Calculations with PBE+D3(BJ), done in GPAW 26.7.0, are used to find the share of Sn replaced by Mg at which the formation energy of Sn3PbO4 (I4mm) comes to −1.3781 eV/atom, within a tolerance of 0.0400 eV/atom. For reference, the available settings are 0, 33.3, 66.7 and 100 %, and no others.

Starting at 66.7 %, the calculation gives −1.7227 eV/atom. Since the result is too low and the direction is not yet known, the next run is at 100 %. It yields −1.9627 eV/atom. The last two points define a straight line that meets the target at about 19 %. At 33.3 %, the closest available setting, the value is −1.5169 eV/atom. A linear estimate from the last two runs puts the target near 13 %. The closest setting that can be used is 0 %, and it gives −1.3029 eV/atom. The search ends without a match. The target of −1.3781 eV/atom lies between the results for 0 % and 33.3 %, two neighbouring settings, but neither is within the tolerance. The closest is 0 %, with −1.3029 eV/atom. A straight line between the two results reaches the target at about 12 %.